Target: a band gap of 1.014 eV, within 0.200 eV. Candidates: 13 crystals of three elements. Method: r2SCAN in VASP 6.6.1, one calculation per candidate. Each candidate's mean atomic mass is already available. Here they are.

| candidate | structure | mean atomic mass (u) |
|---|---|---|
| ScAlN2 | P4/nmm | 25.0 |
| Zn3Te2Se | C222 | 88.4 |
| Pd5PtGe3 | Amm2 | 105.0 |
| Pd3PtSi4 | R3 | 78.3 |
| Au2SeO2 | I4/mmm | 101.0 |
| CsCaF3 | cubic perovskite | 46.0 |
| NaLiSe2 | P6_3/mmc | 47.0 |
| ZnSnO3 | Amm2 | 46.4 |
| MgHgTe2 | P4/mmm | 120.0 |
| Nb6InSn | P-4m2 | 98.9 |
| CsGaCl3 | Fm-3m | 61.8 |
| CsRb3Au4 | Im-3m | 147.1 |
| NaSbF4 | R-3m | 36.8 |

For crystals of three elements, earlier data suggest the mean atomic mass and the band gap mostly move in opposite directions: a higher mean atomic mass usually means a smaller band gap. This steers the search. We start with CsCaF3. Its band gap comes out at 7.980 eV. That is too high, so a crystal with a higher mean atomic mass is next: CsRb3Au4, whose mean atomic mass is 147.1 u. It gives 0.606 eV. Too low, so the next pick has a lower mean atomic mass. That is MgHgTe2, at 120.0 u, and it comes out at 0.000 eV. Contrary to the rule of thumb, MgHgTe2 moved the result away from the target. Other factors besides mean atomic mass are at work, so the search continues. Since the value falls short, we turn to Pd5PtGe3, with a lower mean atomic mass of 105.0 u. The result is 0.000 eV. Since the value falls short, we turn to Zn3Te2Se, with a lower mean atomic mass of 88.4 u. The result is 0.849 eV. This crystal fits the target, and the search ends here.